We search for the share of Cd replaced by Be that brings the lattice parameter a of CdSe (wurtzite) to 4.2239 Å within 0.0100 Å, using PET-OMat-S+D3(BJ) in UPET. Runs are available at 0, 5.56, 12.5 and 25 % and at no other setting.

The search begins at 25 %, which gives 4.1215 Å. Because the first run sits at an extreme setting and falls short of the target, every remaining candidate lies on one side of it. The next run uses 5.56 % and yields 4.2860 Å. A straight line through the last two runs reaches the target at about 12.9 %. The nearest available setting, 12.5 %, gives 4.2283 Å. That meets the target of 4.2239 Å within the tolerance, and the search stops after three runs.